One candidate at a time, the band gap is calculated with revPBE+D3 in SIESTA until one of 8 crystals that contain oxygen gives 1.94 eV within 0.20 eV. The crystal structures were relaxed beforehand with r2SCAN.

The mean atomic mass is already known for each candidate:

```
candidate           mean atomic mass (u)
Si3GeO8 (P-4m2)                    23.74
SiPbO4 (I4_1md)                    49.88
BaSn2PbO6 (P4/mmm)                 67.79
BaCaSn2O6 (P4/mmm)                 51.08
Si3PbO8 (Immm)                     34.95
SiO2 (rutile)                      20.03
PbO2 (rutile)                      79.73
Si3SnO8 (P-4m2)                    27.58
```

Among crystals that contain oxygen, those with a higher mean atomic mass have mostly had a smaller band gap in earlier results. The choice follows this trend. First candidate: BaCaSn2O6, with a band gap of 1.09 eV. A lower mean atomic mass should raise the result. Candidate SiPbO4 (49.88 u) gives 0.53 eV. SiPbO4 does not follow the rule of thumb: its result is further from the target. Other factors besides the mean atomic mass play a part. Since the value is below the target, Si3SnO8 follows, with its lower mean atomic mass of 27.58 u. It gives 3.78 eV. Straight-line estimate: mean atomic mass 40.21 u. Next: Si3PbO8, at 34.95 u. Result 1.92 eV. The target was 1.94 eV, and this crystal meets it. Search stopped after four runs.